At which pressure does the volume per atom of Cs3Sb (Fm-3m) reach 44.4 Å³, to within 0.3 Å³? Calculations with PBEsol in GPAW are used to find out. Calculations can be run only at the following settings: 0, 0.5, 1, 1.5 and 2 GPa.

The search starts at 1.5 GPa. The result there is 41.7 Å³. So far the result is too low. Given that pressure lowers the volume per atom, the setting on the side indicated is 0.5 GPa, and it yields 44.4 Å³. This is within the tolerance of the target, and the search is complete.